Screening of crystals that contain gallium for a specified longitudinal speed of sound

We require a crystal, from 11 crystals that contain gallium, whose longitudinal speed of sound is 4.2 km/s (tolerance 0.1 km/s). Each candidate is calculated in turn with VASP 6.6.1 at the r2SCAN+D4 level.

Known values of mean atomic mass for the candidates are as follows.

```
candidate             mean atomic mass (u)
GaInCu2O4 (P2/m)                        47
AlGaIn2As2P2 (Pmm2)                     67
GaAlSb2 (P3m1)                          85
AlGaIn2As4 (Pmm2)                       78
GaBi (zinc blende)                     139
Ga2Au (antifluorite)                   112
GaP (zinc blende)                       50
Ga2AsN (P-4m2)                          57
GaInAg2O4 (P2/m)                        58
GaN (zinc blende)                       42
GaAs (zinc blende)                      72
```

Among crystals that contain gallium, a higher mean atomic mass has generally gone with a lower longitudinal speed of sound in earlier results, and the search is steered accordingly.

GaP was calculated first and gives 6.4 km/s. Since the value is too high, the search moves to a higher mean atomic mass and takes Ga2Au (112 u), which yields 3.2 km/s. The straight line through the two latest results meets the target at a mean atomic mass of about 93 u. Among the remaining crystals GaAlSb2, with 85 u, is closest, and its result is 4.5 km/s. Search closed after three runs. On the results to date and the rule used to guide the search, the required crystal should have a mean atomic mass between 85 u and 112 u. None of the candidates not yet tried falls within that range. The nearest result was that of GaAlSb2, at 4.5 km/s.